For GaAs (wurtzite), the shear strain between [11-20] and [1-100] is sought at which the minimum direct gap equals 0.885 eV within a tolerance of 0.010 eV. The minimum direct gap is calculated with r2SCAN using GPAW. Calculations are available only at 0, +2.25, +4.5 and +6.75 %.

Initially, a run is made at 0 %. It returns 0.962 eV. A value that is too high at the very edge of the range leaves only one direction open. Accordingly, +2.25 % is tried next, with a result of 0.882 eV. The result meets the target of 0.885 eV within the tolerance, so the search stops after two runs. Interpolated between the calculated points, exactly 0.885 eV would be attained at about +2.17 %.